## Finding a crystal with a target maximum zone-centre phonon frequency without LO shift among crystals that contain germanium

Among 11 crystals that contain germanium, we search for one with a maximum zone-centre phonon frequency without LO shift of 566.85 cm⁻¹, within 20.00 cm⁻¹, calculating each candidate in turn with MACE-MPA-0 in MACE 0.3.16.

Each candidate's volume per atom comes from earlier calculations and appears in the table below.

```
candidate    structure  volume per atom (Å³)
ZnGeBi2O6           R3                12.838
ZnCu2GeSe4       I-42m                22.593
Ba3GeS4          Pm-3m                30.930
NiPt2Ge2          Amm2                15.435
Ge2Bi2Te4Se         Cm                32.989
GaIr3Ge2        P6/mmm                17.115
Ti3VSi4Ge4        Imm2                14.788
Hf5GeN8          F-43m                12.741
Li2GeC        P6_3/mmc                12.344
Si9Ge            I-4m2                20.679
LiAuGe        P6_3/mmc                17.004
```

Among crystals that contain germanium, a larger volume per atom mostly goes with a lower maximum zone-centre phonon frequency without LO shift, according to earlier results. The search uses this to pick its next candidate.

First up is Si9Ge, yielding 417.32 cm⁻¹.

To raise the value, we try NiPt2Ge2, with a volume per atom of 15.435 Å³, which is smaller. It returns 229.74 cm⁻¹.

Here the rule of thumb fails: NiPt2Ge2 lands further from the target, and the volume per atom proves only a rough guide. The search continues. To raise the value, we try Li2GeC, with a volume per atom of 12.344 Å³, which is smaller. It returns 567.48 cm⁻¹.

The result for Li2GeC, 567.48 cm⁻¹, meets the target, and the search ends after three runs.